The question was which of 12 sheets that contain sulfur had an electron affinity of 5.21 eV, within 0.09 eV. The electron affinity was calculated for one candidate at a time with r2SCAN in VASP. The geometries used here came from an earlier relaxation with r2SCAN+D3(BJ). Values of band gap from earlier calculations were available for all candidates and are given below.

| candidate | form | band gap (eV) |
|---|---|---|
| TiSn2S6 | 2 layers | 0.848 |
| HfSn2S6 | single layer | 1.407 |
| ZrSnS4 | single layer | 0.644 |
| Sn3Se4S2 | 2 layers | 1.153 |
| Ga2NiS4 | single layer | 1.161 |
| Pt2Se3S | 2 layers | 0.682 |
| HfS3 | 2 layers | 1.453 |
| ZrS2 | 3 layers | 1.421 |
| Mo2TeSe2S | 2 layers | 1.342 |
| Ga2SeS | single layer | 2.702 |
| TiZnAs2S8 | 2 layers | 0.626 |
| Bi2Te2S | single layer | 1.218 |

In earlier results for sheets that contain sulfur, those with a larger band gap tended to have a smaller electron affinity. Candidates were chosen with this in mind. Ga2SeS was calculated first. Its electron affinity was 3.53 eV. The value lay below the target, so HfS3, with a smaller band gap (1.453 eV), followed. It gave 4.75 eV. From the last two results, a straight line gave a band gap of about 0.982 eV for the target. TiSn2S6, at 0.848 eV, was the nearest remaining crystal and gave 5.89 eV. Taking a linear estimate through the two latest results, the target corresponded to a band gap of about 1.209 eV. Bi2Te2S came nearest with 1.218 eV and gave 4.43 eV. A straight line through the last two results put the target at a band gap of about 1.020 eV. Of the remaining candidates, Sn3Se4S2 came nearest, at 1.153 eV, and it gave 5.24 eV. As this crystal met the target of 5.21 eV, it was taken as the result of the search.